## A target defect formation energy among point defects in crystals that contain aluminium

Let's search 8 point defects in crystals that contain aluminium for one whose defect formation energy comes to 2.94 eV, within 0.10 eV, calculating one candidate at a time with PBEsol in GPAW 26.7.0.

From earlier calculations we already know the maximum shift of a host atom of each candidate:

\begin{tabular}{lrrr}
\hline
candidate & crystal structure & defect & max. shift of a host atom (Å) \\
\hline
Al10WMo & P312 & W-on-Al antisite (site 2 of 5), cell of 36 atoms & 0.045 \\
Al4As3P & Pmm2 & P-on-As antisite (site 1 of 2), cell of 32 atoms & 0.065 \\
Ti3Al8Mo & Amm2 & Ti vacancy (site 3 of 3), cell of 35 atoms & 0.101 \\
ScAlIn2N4 & Cmmm & In-on-Al antisite, cell of 32 atoms & 0.171 \\
GaAl3As4 & R3m & Al vacancy (site 3 of 3), −2\% biaxial strain in the (0001) plane, cell of 31 atoms & 0.276 \\
AlIn2As3 & I-4m2 & In vacancy, cell of 29 atoms & 0.504 \\
AlInAsP & P3m1 & Al-on-In antisite, cell of 36 atoms & 0.142 \\
Al2InAsP2 & Imm2 & As-on-In antisite, cell of 30 atoms & 0.074 \\
\hline
\end{tabular}

Here is what guides the choice: among point defects in crystals that contain aluminium, a larger maximum shift of a host atom mostly goes with a higher defect formation energy, going by earlier results.

Our first calculation is for the W-on-Al antisite in Al10WMo, which comes to 0.95 eV. The result lies below the target. The next candidate therefore has a larger maximum shift of a host atom, namely the Al vacancy in GaAl3As4 at 0.276 Å, and gives 3.57 eV. A linear estimate from the last two results suggests a maximum shift of a host atom of roughly 0.220 Å. The nearest remaining candidate is the In-on-Al antisite in ScAlIn2N4, with 0.171 Å, and it gives 2.35 eV. Between 0.171 Å and 0.276 Å: that's the maximum shift of a host atom the wanted crystal should have, judging by the results and the rule we followed. Unfortunately, none of the untried candidates has a maximum shift of a host atom in that interval, so there's nothing left to pick. Of the three runs we made, the one that got nearest was for the In-on-Al antisite in ScAlIn2N4, at 2.35 eV.